# Finding the thickness of a film with (111) faces at which K2Se (antifluorite) reaches a set electron affinity

For K2Se (antifluorite), the electron affinity depends on the thickness of a film with (111) faces. Runs with PBE+D3 in VASP 6.6.1 find the thickness of a film with (111) faces that gives 1.190 eV, within 0.007 eV. The structures used here come from a relaxation with LDA. That step came first. Only the settings 4.3, 8.6, 12.9 and 17.2 Å can be computed.

The search starts at 4.3 Å. The result is 1.325 eV. The first run used a setting at one end of the range. Its value was too high. Only settings on one side remain. The next run uses 12.9 Å. It gives 1.210 eV.

Right direction, too short a step. Next run further on, at 17.2 Å: 1.188 eV. This is close enough. The search stops.

All runs described above are given below, in order.

| thickness (Å) | electron affinity (eV) |
|---|---|
| 4.3 | 1.325 |
| 12.9 | 1.210 |
| 17.2 | 1.188 |